We now use SIESTA and LDA to find out at what thickness of a film with (11-20) faces the ionisation energy of GeTe (R3m) comes to 4.632 eV, allowing a tolerance of 0.010 eV. Only the following settings are available for the runs: 4.2, 8.4, 12.7 and 16.9 Å.

The first run, at 8.4 Å, gives 4.868 eV. We are above the target, and we cannot tell from one result which way to go. A run at 4.2 Å gives 4.635 eV. This is near enough to 4.632 eV, so we stop after two runs.